Sought is the share of Ge replaced by Sn that brings the density of SiGe3O8 (C2/m) to 6.265 g/cm³, to within 0.040 g/cm³, as calculated with rigid-ion Morse in LAMMPS. Only the following settings are available: 0, 33.3, 66.7 and 100 %.

Run one is made at 0 % and gives 5.663 g/cm³. Result of the first run: too low, at an extreme setting. That leaves the settings on one side only. Next: 33.3 %, which gives 5.976 g/cm³. Drawing a straight line through the last two results puts the target at about 64 %, so 66.7 % is run next and gives 6.238 g/cm³. Here the result meets the target of 6.265 g/cm³ within the tolerance, and the search is finished.